To find the crystal among 14 crystals of space group C2/m whose mean nearest-neighbour distance is 2.4636 Å, within 0.0300 Å, the candidates were calculated one by one with SevenNet at the SevenNet-l3i5 level.

Since the mean atomic mass is already available for every candidate, it is given in the following table.

| candidate | mean atomic mass (u) |
|---|---|
| MgGeO3 | 29 |
| Na2ZnGeO4 | 31 |
| TiNb2N3 | 46 |
| Tl6Br5Cl | 138 |
| Ta2Cl | 132 |
| NbWSi2Ge2 | 80 |
| NaLi2Rh3O6 | 37 |
| Sr2NbRuO6 | 47 |
| Co5Rh | 66 |
| CoNiAu2Sn4 | 123 |
| SiGeO4 | 27 |
| Ni3Pd2 | 78 |
| Nb2As3 | 82 |
| HfTa3O8 | 71 |

For crystals of space group C2/m, earlier results indicate that a higher mean atomic mass usually goes together with a larger mean nearest-neighbour distance. This helped in deciding which candidate to try.

Starting with Ta2Cl, the mean nearest-neighbour distance comes out as 2.6558 Å. This is too high, so the next candidate should have a lower mean atomic mass: CoNiAu2Sn4, with a mean atomic mass of 123 u, which gives 2.6411 Å. As this is too high, a crystal with a lower mean atomic mass was needed, so NbWSi2Ge2 (mean atomic mass of 80 u) came next and gave 2.6681 Å. Contrary to the rule of thumb, the result for NbWSi2Ge2 went away from the target, showing that the mean atomic mass is not all that counts, and so the search carries on. Since the result is too high, I chose a crystal with a lower mean atomic mass next, namely Co5Rh (66 u), and it gives 2.4543 Å. That is within the tolerance, which identifies this crystal as the one being searched for.